This study addressed the biaxial strain in the (0001) plane required for a mean nearest-neighbour distance of 1.506 Å in LaCo3B4O12 (R32), within 0.001 Å. The mean nearest-neighbour distance was calculated with PBEsol using VASP. Only the settings 0, +1, +2 and +3 % were available for the calculations.

The search began at +3 %, which gave 1.517 Å. The result was too high, so the next setting was taken on the side indicated by the relation that stretching a crystal usually moves its atoms apart. +2 % was then calculated, giving 1.511 Å. A straight line through the last two runs reached the target at about +1.2 %. The nearest available setting, +1 %, gave 1.506 Å. The target of 1.506 Å was thus met within the tolerance, and no further runs were made.